Using GPAW 26.7.0 and GLLB-SC, we sought the biaxial strain in the (001) plane at which the band gap of SiO2 (rutile) comes to 8.00 eV, with a tolerance of 0.05 eV. The geometries come from an earlier PBE relaxation. We can run at -3, -1.5, 0, +1.5 and +3 % and at no other setting.

Starting at 0 %, we obtain 8.24 eV. This exceeds the target, but a single run cannot show the direction. At -1.5 %, the second run yields 8.51 eV. A linear estimate from the last two runs puts the target at about +1.3 %, so we run the closest setting, +1.5 %, and get 8.00 eV. The result is within tolerance, which ends the search after three runs.